To find an electron affinity of 2.785 eV, within 0.080 eV, among 10 films with (100) faces, we evaluate the candidates one at a time with HSE06 in VASP 6.6.1. Before these calculations, the crystal structures had been relaxed with LDA.

The table below collects the band gap of every candidate, taken from earlier calculations.

| candidate | crystal structure | film | band gap (eV) |
|---|---|---|---|
| Pb5SeS4(100) | I4/mmm | 4.2 Å | 2.333 |
| In3SbAsP(100) | Imm2 | 4.3 Å | 1.767 |
| HfO2(100) | – | 9 Å, Hf at the surface | 4.605 |
| IrSbS(100) | Pmn2_1 | 3.8 Å | 0.649 |
| GaInSb2(100) | Pmn2_1 | 6.6 Å | 1.073 |
| CeO2(100) | I4_1/amd | 8.5 Å | 3.497 |
| ScIn3Te2S2(100) | – | 8 Å, S at the surface | 1.286 |
| ScIn3Te2Se2(100) | – | 8 Å, Se at the surface | 1.217 |
| SiSn(100) | Pmma | 4.1 Å, H-capped | 2.543 |
| ScIn3Te4(100) | – | 8 Å, Te at the surface | 0.943 |

The choice follows a trend from earlier results for films with (100) faces: those with a larger band gap mostly have a smaller electron affinity.

The search starts with ScIn3Te4(100), whose electron affinity comes out at 4.309 eV. The value lies above the target, and Pb5SeS4(100), with a larger band gap of 2.333 eV, comes next. The calculation yields 2.856 eV. This crystal fits the target of 2.785 eV, and the search concludes after two runs in total.